# Candidates among silicon-doped crystals for a specified maximum gap near the Fermi level

The aim is to find, among 13 silicon-doped crystals, a crystal with a maximum gap near the Fermi level of 0.796 eV, to within 0.100 eV. Each candidate is calculated in turn with PBEsol in VASP 6.6.1.

The table below lists the distance to the site's neighbours of every candidate, taken from earlier calculations.

| candidate | crystal structure | defect | mean distance to neighbours (Å) |
|---|---|---|---|
| Li2GePbS4 | I-42m | Si-doped, cell of 32 atoms | 2.137 |
| Mg3As2 | P-3m1 | Si-doped, cell of 30 atoms | 2.717 |
| Ir2SbAsS2 | P2_1 | Si-doped, cell of 24 atoms | 2.398 |
| Mg2AsCl | P3m1 | Si-doped, −1.2% biaxial strain in the (0001) plane, cell of 36 atoms | 2.600 |
| Al6SbAsP4 | Cm | Si-doped, cell of 36 atoms | 2.409 |
| ZrSn3O8 | Immm | Si-doped, cell of 24 atoms | 1.868 |
| GaIn3P4 | P-43m | Si-doped, cell of 32 atoms | 2.502 |
| K2Sb4S7 | C2/c | Si-doped, cell of 26 atoms | 2.142 |
| ScBO3 | R-3c | Si-doped, cell of 40 atoms | 1.650 |
| ScGaInN3 | P3m1 | Si-doped, cell of 24 atoms | 2.029 |
| NaPN2 | I-42d | Si-doped, cell of 32 atoms | 1.722 |
| Na2MgC2O6 | R-3 | Si-doped, cell of 44 atoms | 1.573 |
| Y2ScInN4 | I-4m2 | Si-doped, cell of 32 atoms | 2.207 |

Guide for the choice: in earlier results for silicon-doped crystals, crystals with a larger distance to the site's neighbours have mostly had a smaller maximum gap near the Fermi level.

First, Si-doped ScBO3: 2.981 eV.

Too high. I pick Si-doped Y2ScInN4, with a larger distance to the site's neighbours of 2.207 Å, and get 0.948 eV.

Above the target, so the next candidate should have a larger distance to the site's neighbours. Si-doped Ir2SbAsS2, at 2.398 Å, gives 1.128 eV.

The result of Si-doped Ir2SbAsS2 moved away from the target, against the rule of thumb, so the distance to the site's neighbours is not all that counts. As the last result is too high, Si-doped Al6SbAsP4, with a larger distance to the site's neighbours (2.409 Å), was calculated next and gave 0.850 eV.

The result is close enough to 0.796 eV. I take this crystal as the answer.